This record follows a search through 10 crystals of space group P4/mmm for a transverse speed of sound of 2.8 km/s, within 0.1 km/s. Each candidate is calculated in turn with MACE-MPA-0, using MACE.

The table below lists the mean nearest-neighbour distance of each candidate, taken from earlier calculations.

```
candidate	mean nearest-neighbour distance (Å)
Ti2ZnNi	2.641
ZnCoTe2	2.760
LiFePt2	2.643
Ba2TaGaO6	2.166
InCuPt2	2.790
Ge3PbTeSe3	2.949
K6BiAs	3.613
ZrVN2	2.202
Ni3IrSi8	2.369
ZrZn2Al	2.875
```

The choice is guided by what earlier results show for crystals of space group P4/mmm: where the mean nearest-neighbour distance is larger, the transverse speed of sound is mostly lower.

The search begins with LiFePt2, and the result is 2.1 km/s.

Too low. Moving to a smaller mean nearest-neighbour distance, the search takes Ni3IrSi8, at 2.369 Å, which returns 2.8 km/s.

The search therefore ends with this crystal.